Setting the density of LuScTa2O8 (P2) by strain along [001] under uniaxial stress

The target is a density of 8.03 g/cm³ for LuScTa2O8 (P2), within 0.01 g/cm³. To find the strain along [001] under uniaxial stress that gives it, runs with PET-OMat-S in UPET were made. At present, runs can be set up at -1.5, 0, +1.5 and +3 % only.

With the first setting, 0 %, the value is 7.99 g/cm³. So far the value is too low. Since stretching a crystal usually lowers its density, the next setting lies on the side that corrects this, and -1.5 % gives 8.03 g/cm³. The target of 8.03 g/cm³ is met within the tolerance, and no further runs are needed.